At what biaxial strain in the (001) plane does the mean nearest-neighbour distance of TaNb3N4 (Imm2) come to 2.204 Å within 0.002 Å? I determined this with MACE-MPA-0 calculations in MACE. The available runs cover -2.4, -1.2, 0, +1.2 and +2.4 % and nothing in between.

I start at +2.4 % and get 2.218 Å. At this point the value was too high, and it is known that stretching a crystal usually moves its atoms apart. Following that, I tried +1.2 %, which gave 2.212 Å. A straight line through the last two runs reaches the target at about −0.4 %. The nearest setting available is 0 %, which gives 2.204 Å. That is close enough, so no further runs were needed.